The aim is to find the pressure at which the lattice parameter c of MoTe2O9 (P4/mmm) reaches 11.36 Å, to within 0.01 Å. This is answered with MACE-MPA-0 calculations in MACE 0.3.16. The available runs are restricted to 0, 2.5, 5 and 7.5 GPa.

At 0 GPa, the starting point, the result is 11.47 Å. The value so far is too high. Since pressure usually shortens the lattice parameters, the next setting lies on the side this indicates, and 2.5 GPa gives 11.41 Å.

A straight line through the last two runs reaches the target at about 4.6 GPa. The nearest available setting is 5 GPa, which gives 11.36 Å. That lies within tolerance of the target of 11.36 Å, and the search stops after three runs.